This search looked for a crystal among 11 crystals that contain silicon whose band gap came to 5.9 eV within 0.2 eV, calculating each candidate in turn with HSE06@PBE in GPAW. The geometries used here came from an earlier relaxation with r2SCAN.

The table below gave the known mean atomic mass of each candidate.

| candidate | mean atomic mass (u) |
|---|---|
| Mg4SiSnO8 (F-43m) | 26.57 |
| Si2N2O (Cmc2_1) | 20.04 |
| Si3Sn2C (P321) | 55.61 |
| ZnCdSiGeO6 (R3) | 37.45 |
| Sr4Al3GaSi4H4 (P3m1) | 38.60 |
| Al2SiO5 (C2/c) | 20.26 |
| SiGeO4 (I-4) | 27.45 |
| Si2GeSnO8 (Pmmm) | 31.29 |
| Hf3SiO8 (P-43m) | 57.63 |
| Si3Sn3N8 (R3) | 39.46 |
| Y12SiO20 (I23) | 42.88 |

Among crystals that contain silicon, a higher mean atomic mass had mostly gone with a smaller band gap in earlier results, and the candidates were chosen accordingly. Si3Sn2C was calculated first and gave 1.0 eV. This was too low, so a crystal with a lower mean atomic mass came next: Si2GeSnO8, with 31.29 u. It gave 4.4 eV. A straight line through the last two results put the target at a mean atomic mass of about 20.56 u. Of the remaining candidates, Al2SiO5 (20.26 u) came nearest and gave 7.9 eV. A linear estimate through the last two results suggested a mean atomic mass near 26.56 u. The nearest remaining candidate, Mg4SiSnO8 at 26.57 u, yielded 5.0 eV. The search was stopped at this point. Judged by the results and by the rule behind the search, the crystal sought should have had a mean atomic mass from 20.26 u to 26.57 u. None of the untried candidates lay within these bounds. The closest value recorded, 5.0 eV, belonged to Mg4SiSnO8.